Search over biaxial strain in the (0001) plane for a target mean nearest-neighbour distance in Ba2LaTaO6 (R-3)

Sought here is the biaxial strain in the (0001) plane at which Ba2LaTaO6 (R-3) attains a mean nearest-neighbour distance of 2.191 Å, within 0.002 Å, as calculated with PBEsol in VASP. For this search, the permitted settings are -2, -1, 0, +1 and +2 % and no others.

The search begins at 0 %, which gives 2.181 Å. Because stretching a crystal usually moves its atoms apart, a value that is too low calls for a move toward +2 %. The run there gives 2.202 Å.

From a linear estimate through the last two runs, the target lies at about +1.0 %. The closest setting, +1 %, gives 2.191 Å. This lies within the tolerance, and the search ends here.